Which of the crystals that contain calcium has the wanted Debye temperature

Among 12 crystals that contain calcium, we look for a Debye temperature of 346 K, within 10 K. Calculations with MACE-MPA-0 in MACE 0.3.16 test the candidates one after another.

Earlier calculations give the volume per atom of each candidate. The table lists them.

```
candidate    structure  volume per atom (Å³)
Ba4CaSn5O15     P4/mmm                  14.4
Ca4SnPbO8         P2/m                  13.9
K2Ca2SbAs         P4mm                  35.5
CaZrPI             R3m                  25.2
CaSc2SnO6           R3                  12.9
Ca2ZrTaO6       P4/mmm                  13.7
CaMnPBr         P4/mmm                  23.4
Ca5CdO6             Cm                  16.6
Ca2YInSe5       Cmc2_1                  26.6
CaO          rock salt                  14.1
Ca2CrMoO8        I-4m2                  14.9
Sr3CaZn2N4        Amm2                  18.7
```

Earlier results for crystals that contain calcium show a trend. Those with a larger volume per atom mostly have a lower Debye temperature. This guides the choice.

For CaMnPBr, the first candidate, the calculation gives 331 K.

Too low. We move to a smaller volume per atom and pick Sr3CaZn2N4 (18.7 Å³). The result is 347 K.

That is close enough to 346 K. The search ends after two runs.